Task: set the share of Ge replaced by Al so that the density of states near the Fermi level of TiSiGe (Fdd2) is 0.34 states/eV per atom, within 0.02 states/eV per atom. Method: PBEsol. Program: VASP 6.6.1. Only the settings 0, 25, 50, 75 and 100 % can be computed.

The search starts at 50 %. The result is 0.55 states/eV per atom.
The value is too high. One run does not show the direction. A second run at 25 % gives 0.44 states/eV per atom.
A linear estimate from the last two runs gives about 2 %. The run is made at 0 %, the nearest setting. Result: 0.35 states/eV per atom.
This matches 0.34 states/eV per atom within the tolerance. The search stops after three runs.